Calculations at the PBE level in CP2K 2026.2 are used here to find at which biaxial strain in the (001) plane the volume per atom of Zr2ZnAl2Ni (C2/m) equals 16.409 Å³, within 0.030 Å³. We can run the calculations at -3, -2, -1 and 0 %, and at no other settings.

The first run, at −2 %, gives 16.623 Å³. At present the value is too high. Physics tells us that stretching a crystal usually gives it more volume, so −3 % comes next. Its result is 16.404 Å³. This lies within the tolerance, so the search ends here.